Which of 10 films that contain antimony has an ionisation energy of 5.36 eV, within 0.03 eV? I worked through them one at a time with HSE03 calculations in VASP 6.6.1. The structures were relaxed beforehand with PBEsol, not with the method used for these values. I collected the band gap of the candidates from earlier calculations in this table:

```
candidate         crystal structure                    film  band gap (eV)
AlGaInBiSb4(100)                I-4                   6.4 Å            1.0
ZnSnSb2(110)                  I-42d                   8.9 Å            0.4
Al6SbAs2P3(100)                  C2                  18.0 Å            1.2
In3SbAsP(11-20)                P3m1                   4.4 Å            1.9
In3SbAs2(11-20)                P3m1                   4.4 Å            1.8
Al2GaSb2As(100)                Imm2                   8.5 Å            1.3
AlGa3Sb4(010)                    Cm                  10.8 Å            0.9
Ti2Rh2SbAs(110)                   –  8 Å, Sb at the surface            0.3
In2SbAs(110)                      –  9 Å, Sb at the surface            1.1
In3Sb2P(010)                   Imm2                  20.1 Å            0.7
```

Earlier results for films that contain antimony suggest that the ionisation energy is mostly higher when the band gap is larger. That guided my choice.

The first candidate is Ti2Rh2SbAs(110), and its ionisation energy comes out as 4.33 eV. The value is too low, so In3SbAsP(11-20) is tried next for its larger band gap of 1.9 eV. It gives 5.36 eV. This crystal is the one I was searching for.